The aim is to identify one of 13 crystals that contain phosphorus with a formation energy of -0.4513 eV/atom, accurate to 0.0200 eV/atom, and SG4 calculations in VASP are carried out candidate by candidate. The mean nearest-neighbour distance of each candidate is known from earlier calculations and is listed in the following table.

```
candidate    structure  mean nearest-neighbour distance (Å)
AlInAsP            R3m                                2.424
AlGaAsP            R3m                                2.381
Al4GaAs3P2       I-4m2                                2.409
In3AgP2Se2       P-4m2                                2.564
CdPbAsP     I2_12_12_1                                2.589
Ga3CuP2S2        P-4m2                                2.307
CdPbAsP            P-4                                2.593
AlP           P6_3/mmc                                2.341
Cd2GeSnP4           P1                                2.391
Ga3CuP2Te2       P-4m2                                2.429
CuAgSi4P6           Cm                                2.239
Ga3CuP2Se2       P-4m2                                2.358
AlTlAsP            R3m                                2.436
```

Earlier results for crystals that contain phosphorus point to a common trend: where the mean nearest-neighbour distance is larger, the formation energy is mostly higher as well. This relation guided the choice of candidates.

The search starts with Ga3CuP2Te2, for which the calculation gives -0.2497 eV/atom. The value lies above the target, which points to a candidate whose mean nearest-neighbour distance is smaller. For Ga3CuP2S2, with 2.307 Å, the result is -0.4494 eV/atom. As this result meets the target within the tolerance, this crystal is the one being looked for, and the search was complete after two runs.